Our task is to find the biaxial strain in the (001) plane at which SiSn3C4 (P-43m) has a density of 6.314 g/cm³, within 0.007 g/cm³. We shall do this by running PET-OMAD-S calculations in UPET 0.3.1. You cannot pick any setting you like, though. A run can be carried out at -0.75, 0, +0.75 and +1.5 % only.

At 0 %, the first run comes out at 6.262 g/cm³.
So far the value is too low. Since stretching a crystal usually lowers its density, the next setting to try is −0.75 %, which gives 6.312 g/cm³.
This is within the tolerance, so the search ends here.